Target minimum direct gap: a search across crystals of space group F-43m

Among 11 crystals of space group F-43m, I searched for one whose minimum direct gap equals 3.187 eV to within 0.100 eV, using vdW-DF-cx calculations in SIESTA, one candidate at a time.

The table below gives the volume per atom of every candidate, taken from earlier calculations.

```
candidate,volume per atom (Å³)
ZnAl4CdO8,10.219
RbLaMgMoO6,12.542
KLaMgMoO6,12.271
LiZrAlPd,15.906
LaMgTlMoO6,12.585
Sc4ZnCdO8,12.474
LiTiAlPd,14.383
NaLaMgMoO6,12.025
ZrAl2Ru,15.906
TiAl2Ru,14.398
ZnGa4CdO8,11.222
```

To choose among the candidates, I relied on earlier results for crystals of space group F-43m: in these, the minimum direct gap is mostly smaller where the volume per atom is larger. For the first candidate, LiZrAlPd, the calculation gives 0.942 eV. To raise the result, I turned to NaLaMgMoO6, which has a smaller volume per atom of 12.025 Å³. Its result is 1.864 eV. The value is below the target. Moving to a smaller volume per atom, I calculated ZnAl4CdO8, whose volume per atom is 10.219 Å³, and found 3.212 eV. With this result, the crystal meets the target value 3.187 eV, and no further candidates were needed.